The question is which of 9 crystals of space group P-42m has an effective hole mass of 0.260 mₑ, within 0.008 mₑ. I answer it by calculating the candidates one after another with PBE in VASP.

Earlier calculations already provide the minimum direct gap of each candidate. I list these values here.

| candidate | minimum direct gap (eV) |
|---|---|
| MgZn2CdSe4 | 1.23 |
| B4Sb2AsP | 0.84 |
| ScAlGa2N4 | 2.73 |
| Al4Sb2AsP | 0.65 |
| GeSnC6 | 0.91 |
| Al4SbAsP2 | 0.58 |
| GeSnC14 | 1.84 |
| B4SbAs2P | 0.96 |
| Si14GeSn | 0.33 |

To choose the next candidate, I relied on earlier results for crystals of space group P-42m: in these, a larger minimum direct gap mostly comes with a larger effective hole mass.

I started with GeSnC6. Its effective hole mass comes out as 0.402 mₑ.

Above target, so the next candidate is Al4SbAsP2, with a smaller minimum direct gap of 0.58 eV. It gives 0.248 mₑ.

A straight line through the last two results puts the target at a minimum direct gap of about 0.61 eV. Of the remaining candidates, Al4Sb2AsP comes nearest (0.65 eV), and it gives 0.203 mₑ.

The result for Al4Sb2AsP moved away from the target, against the rule of thumb, so the minimum direct gap is not all that counts. I continue the search. Since the result is too low, I moved to B4Sb2AsP, whose minimum direct gap is larger at 0.84 eV. The result is 0.265 mₑ.

With this result, I have found the crystal I was looking for, after four runs.